At what biaxial strain in the (0001) plane does the in-plane stress of TiO2 (P3_221) reach 1.1 GPa, within 0.1 GPa? We answer this with PBE calculations in VASP. Keep the available settings in mind. They are -1.6, -0.8, +0.8 and +1.6 %, and nothing in between.

First run: at -1.6 %, we get -1.1 GPa. The last value was too low. Since more stretching needs more tensile stress, the right move is toward -0.8 %. The result there is -0.5 GPa. Draw a straight line through the last two results. It hits the target near +1.33 %. We run at +1.6 %, the closest setting we have, and get 1.1 GPa. The search ends here, after three runs, since this result meets the target within the tolerance.

The following table sums up the runs. Rows follow the order in which they were made.

```
strain (%)  in-plane stress (GPa)
-1.6                         -1.1
-0.8                         -0.5
1.6                           1.1
```